Selecting from crystals that contain tin by band gap

Sought is the one among 11 crystals that contain tin whose band gap equals 2.822 eV within 0.100 eV. Each candidate is calculated in turn with GLLB-SC using GPAW. All calculations use structures relaxed beforehand with PBE.

Known values of mean atomic mass for all candidates:

```
candidate	structure	mean atomic mass (u)
GeSn3O8	Immm	46.4
SnSe2	P6_222	92.2
Si2Sn	C2/m	58.3
SnO2	P4_2/nmc	50.2
Si7SnC8	Cm	25.7
SnO2	Fd-3m	50.2
Si3Ge4Sn	P-4m2	61.7
Si2GeSnO8	P1	31.3
Mg6ZnSnSe8	C2/m	60.1
ZrTiSn2O6	Pmm2	47.3
Ge2SnTe2Se	Cm	99.7
```

For crystals that contain tin, earlier results point to a trend: a higher mean atomic mass mostly comes with a smaller band gap. The choice of candidates follows it.

A first calculation, for Si3Ge4Sn, yields a band gap of 0.549 eV. This is too low, so a crystal with a lower mean atomic mass comes next: Si2GeSnO8, whose mean atomic mass is 31.3 u. It gives 5.964 eV. For Mg6ZnSnSe8, chosen for its higher mean atomic mass of 60.1 u after a result that was too high, the calculation gives 0.802 eV. With the value below the target, ZrTiSn2O6 is tried next for its lower mean atomic mass of 47.3 u. The result is 2.888 eV. Since the result falls within the tolerance of the target, this crystal is the answer and the search ends.